At what pressure does the lattice parameter c of Cd4Te2SeS (Pm) come to 7.542 Å? A result within 0.010 Å is accepted, and each run is made with r2SCAN+D3(BJ) in the unnamed code. The settings at which a calculation may be performed are restricted to 0, 1, 2 and 4 GPa.

The search is begun at 0 GPa, where 7.641 Å is found. It is known that pressure usually shortens the lattice parameters. With the current value too high, the setting is therefore moved to 2 GPa, and 7.539 Å is obtained. The required value, 7.542 Å, is reproduced within the tolerance, and the search is concluded.